We looked among 8 crystals of space group P-42m for one whose elastic constant C12 came to 48.29 GPa, within 3.00 GPa, calculating one candidate after another with SevenNet-0 in SevenNet.

For each candidate, the formation energy was known from previous calculations. These values are collected in the following table.

```
candidate,formation energy (eV/atom)
In4SbAsP2,-0.1637
Si5Sn2Pb,0.2894
YAl2InN4,-0.9389
Ga4SbAsP2,-0.3057
MgZn2CuO4,-1.4629
CaZn6CdS8,-0.8894
Zr2HfSnO8,-2.9421
Al4SbAsP2,-0.4562
```

For crystals of space group P-42m, earlier results suggested that a higher formation energy usually meant a lower elastic constant C12, so the search followed that lead.

The calculation for CaZn6CdS8, the first candidate, gave 53.57 GPa. Too high, and the search moved to a higher formation energy, choosing Al4SbAsP2 (-0.4562 eV/atom), which gave 58.94 GPa. Contrary to the rule of thumb, Al4SbAsP2 took the value further from the target. The formation energy alone did not decide the outcome, and the search continued. Since the value was above the target, Ga4SbAsP2 was tried next, with a higher formation energy of -0.3057 eV/atom. The result was 46.62 GPa. This crystal met the target, and the search ended there.